**Looking through crystals of space group R-3m that contain cobalt for a given formation energy**

The question is which of 8 crystals of space group R-3m that contain cobalt has a formation energy of −0.4080 eV/atom, within 0.0300 eV/atom. We calculate the formation energy with PBE in the unnamed plane-wave code, one candidate at a time. What we already know for every candidate is the mean atomic mass, listed here.

| candidate | mean atomic mass (u) |
|---|---|
| Co3Ir | 92.25 |
| CoCuSi4 | 39.14 |
| TiNbAl2Co4 | 53.81 |
| Al2Ga2CoAu | 74.89 |
| FeCo2Au4 | 137.37 |
| InFe2Co4Sb | 73.00 |
| GaTlCo4Re2 | 110.28 |
| CoMo | 77.44 |

Earlier results for crystals of space group R-3m that contain cobalt show that those with a higher mean atomic mass mostly have a higher formation energy. That gives us a way to choose the next candidate.

First we calculate GaTlCo4Re2. The result is 0.3644 eV/atom.

The value is above the target, so we move to TiNbAl2Co4, with its lower mean atomic mass of 53.81 u. It gives −0.5242 eV/atom.

The value is below the target, so we move to InFe2Co4Sb, with its higher mean atomic mass of 73.00 u. It gives 0.0517 eV/atom.

Think of it as an interval on the number line, from 53.81 u to 73.00 u. That's where the mean atomic mass ought to be, given the results and the rule behind the search. Every untried candidate lies outside it. The nearest point we actually reached is TiNbAl2Co4, at −0.5242 eV/atom, so the search ends there.